## Selecting a crystal with a target change in volume per atom from lutetium-doped crystals that contain oxygen

To identify a crystal with a change in volume per atom of 2.90 % (tolerance 0.20 %) among 14 lutetium-doped crystals that contain oxygen, PBEsol calculations were run in the unnamed plane-wave code for one candidate at a time. Values of the distance to the site's neighbours from earlier calculations are given for all candidates in the table that follows.

| candidate | crystal structure | defect | mean distance to neighbours (Å) |
|---|---|---|---|
| HfNb3O6 | R-3 | Lu-doped, cell of 40 atoms | 2.1769 |
| TiO2 | I4_1/amd | Lu-doped, cell of 30 atoms | 2.1384 |
| Sr2ScBiO6 | R-3 | Lu-doped, cell of 40 atoms | 2.2715 |
| ZrSO | P4/nmm | Lu-doped, cell of 24 atoms | 2.2420 |
| SrSiO3 | cubic perovskite | Lu-doped, cell of 40 atoms | 2.5234 |
| SrTiO3 | I4/mcm | Lu-doped, cell of 40 atoms | 2.6533 |
| Ba3MoO6 | C2/m | Lu-doped, cell of 40 atoms | 2.2288 |
| BaTiO3 | R3m | Lu-doped, cell of 35 atoms | 2.1619 |
| Ca3NbO4 | Pm-3m | Lu-doped, cell of 32 atoms | 2.2511 |
| YTaO4 | C2/c | Lu-doped, cell of 24 atoms | 2.3200 |
| Y2O3 | C2/m | Lu-doped, cell of 30 atoms | 2.3272 |
| MgO2 | Pa-3 | Lu-doped, cell of 48 atoms | 2.1964 |
| La2O3 | Ia-3 | Lu-doped, cell of 40 atoms | 2.2734 |
| LaY3O6 | P3m1 | Lu-doped, cell of 40 atoms | 2.1691 |

Earlier results for lutetium-doped crystals that contain oxygen had shown a tendency for those with a larger distance to the site's neighbours to have a smaller change in volume per atom, and the search made use of this.

Starting with Lu-doped SrTiO3, we obtained -1.12 %.

Since the value fell short of the target, the next candidate had a smaller distance to the site's neighbours. This was Lu-doped Y2O3 (2.3272 Å), which gave -0.52 %.

The next candidate, Lu-doped BaTiO3, was chosen for its smaller distance to the site's neighbours of 2.1619 Å, because the previous value was too low. It gave 3.00 %.

With this result, the crystal that was looked for had been found.